A crystal with a maximum zone-centre phonon frequency without LO shift of 380.9 cm⁻¹, to within 10.0 cm⁻¹, is to be found among 12 crystals of three elements. Each candidate is calculated in turn with PET-OMat-S in UPET 0.3.1.

The mean nearest-neighbour distance of each candidate, known from earlier calculations, is listed in the following table.

| candidate | structure | mean nearest-neighbour distance (Å) |
|---|---|---|
| La2GaIn | P4/mmm | 3.32 |
| Ni3Cu3Sn2 | Pmm2 | 2.59 |
| CdHgS2 | P-4m2 | 2.58 |
| BaGa4Ag3 | P4/mmm | 2.82 |
| Co2RuSi6 | P-3m1 | 2.32 |
| Rb3VSe4 | I-42m | 2.72 |
| Hf3V5N8 | Pmm2 | 2.10 |
| HfWTe8 | P422 | 2.87 |
| ZrSnSe4 | P-4m2 | 2.70 |
| ZnNiSb | half-Heusler | 2.57 |
| RbLaSi4 | Pmmm | 2.71 |
| ZnSn3S4 | Pm-3m | 2.85 |

In the earlier results for crystals of three elements, the maximum zone-centre phonon frequency without LO shift was mostly lower for crystals whose mean nearest-neighbour distance is larger. This trend guided the order in which candidates were examined. First, Ni3Cu3Sn2 is calculated, giving a maximum zone-centre phonon frequency without LO shift of 232.6 cm⁻¹. Since the value is too low, a candidate with a smaller mean nearest-neighbour distance is chosen. Co2RuSi6 (2.32 Å) gives 355.5 cm⁻¹. With the result too low, Hf3V5N8 is taken next, as its mean nearest-neighbour distance of 2.10 Å is smaller. It gives 687.3 cm⁻¹. The search was stopped after three runs. A mean nearest-neighbour distance between 2.10 Å and 2.32 Å is expected for the wanted crystal, as inferred from the results collected and from the rule followed in the search. None of the candidates left untried lies in that interval. Of the crystals computed, Co2RuSi6 came closest, with 355.5 cm⁻¹.